# Search over strain along [0001] under uniaxial stress for a specified uniaxial stress of In2O3 (R-3c)

Target for this series: a uniaxial stress of -4.169 GPa for In2O3 (R-3c), within 0.400 GPa, by adjusting the strain along [0001] under uniaxial stress. Calculations are done with PET-OMat-S in UPET. No settings other than -3, -1.5, +1.5 and +3 % could be computed in this series.

The initial run at +1.5 % returned 2.156 GPa.
It is known that more stretching needs more tensile stress. As the present value is too high, the search moved to -1.5 %, which gave -2.049 GPa.
According to a linear estimate based on the last two runs, the target lies at about -3.0 %. The nearest possible setting is -3 %, and it gave -4.208 GPa.
This result falls within the accepted tolerance around the target of -4.169 GPa. No further setting was tested.